The aim is to identify, among 11 crystals of space group C2/c, a crystal with a maximum zone-centre phonon frequency without LO shift of 818 cm⁻¹ within 20 cm⁻¹, calculating the maximum zone-centre phonon frequency without LO shift of one candidate after another with r2SCAN in the unnamed plane-wave code.

Earlier calculations have already provided the volume per atom of every candidate, summarised in the table that follows.

```
candidate,volume per atom (Å³)
Ca2In2O5,13.689
AgBiO2,15.688
MgTeH2O5,11.861
SbO2,12.878
Ge2SnO6,13.290
Nb2S5,23.025
CaZnSi2O6,11.099
Ta2O5,11.976
BiO2,14.287
AsO2,10.439
KAgSiO3,13.965
```

Among crystals of space group C2/c, a larger volume per atom has generally gone together with a lower maximum zone-centre phonon frequency without LO shift in earlier results, which helps to decide which candidate to try. The crystal Ta2O5 comes first, and its maximum zone-centre phonon frequency without LO shift turns out to be 959 cm⁻¹. To bring the result down, a crystal with a larger volume per atom is needed, and SbO2, with a volume per atom of 12.878 Å³, gives 801 cm⁻¹. This result lies within the tolerance, and the crystal is the one sought.